At what shear strain between [110] and [001] does the mean nearest-neighbour distance of FeNi (P4/mmm) reach 2.429 Å, within 0.004 Å? We answer this with PBEsol calculations in VASP. Runs are limited to 0, +1.8, +3.6 and +5.4 %, and no intermediate settings are available.

At 0 %, the starting point, the result is 2.467 Å. A value that is too high at the outermost setting leaves only one direction for the search. The next run therefore used +1.8 %, and the value obtained was 2.460 Å. The change was in the right direction but too small, so we move further to +3.6 % and obtain 2.438 Å. This step went the right way without reaching the target. Continuing in the same direction to +5.4 % gives 2.416 Å. No setting meets the tolerance. The target of 2.429 Å lies between the results for the neighbouring settings +3.6 % and +5.4 %, but neither is close enough. The closer of the two is +3.6 %, with 2.438 Å, and a straight line between the two results reaches the target at about +4.3 %.